## Finding the thickness of a film with (0001) faces that gives ZnSnO3 (R-3) a chosen mean nearest-neighbour distance

The thickness of a film with (0001) faces is adjusted until the mean nearest-neighbour distance of ZnSnO3 (R-3) lies within 0.0040 Å of 1.9786 Å. Each run uses r2SCAN as implemented in VASP. Only the settings 4.7, 9.4, 14 and 18.7 Å are accessible in the calculations.

A first calculation is made at 18.7 Å. It yields 2.0057 Å. The first run was made at an extreme setting. Its result was too high. This left only the settings on one side as candidates. The next choice was 14 Å, which gave 1.9970 Å. The direction was correct, but the step was too short. At 9.4 Å, the result is 1.9775 Å. The target was 1.9786 Å, and this result lies within the tolerance. The search therefore ends.